Search among 9 crystals of four elements for a volume per atom of 24.82 Å³ within 0.80 Å³, calculating one candidate at a time with MACE-MPA-0 in MACE 0.3.16. Candidates and their known mean atomic mass:

| candidate | mean atomic mass (u) |
|---|---|
| NbIr2RuO8 (Imm2) | 58.87 |
| Sc2P3H3O9 (P6_3/m) | 19.40 |
| Ba8Bi2AsP (Amm2) | 135.21 |
| SrLuGaO4 (I4mm) | 56.62 |
| AlGa2InSe6 (Cm) | 75.51 |
| AlGa2InSb4 (P1) | 96.04 |
| InGeSbS4 (I-4m2) | 62.49 |
| Sc4GaInN6 (Pm) | 37.37 |
| LaYSc2O6 (P4/mmm) | 41.37 |

For crystals of four elements, earlier results link a higher mean atomic mass mostly to a larger volume per atom, which guides the next choice.

1. The first candidate, LaYSc2O6, gives 13.24 Å³.
2. The result is too low, so AlGa2InSe6 follows, its mean atomic mass higher at 75.51 u. Result 24.59 Å³.

This crystal lies within tolerance of the target, and the search is complete.